At what strain along [0001] under uniaxial stress does the basal-plane lattice thermal conductivity at 300 K of Al2GaP3 (P3m1) come to 47.11 W/(m K), within 0.10 W/(m K)? Calculations with PET-OMAD-S+D3(BJ) in UPET 0.3.1 answer this. The available settings are limited to 0, +1, +2 and +3 %.

The first run, at +1 %, gives 48.44 W/(m K). Since the value is too high and one run shows no direction, we add a run at +2 %. It comes out at 47.10 W/(m K). That is within the tolerance, so the search ends here.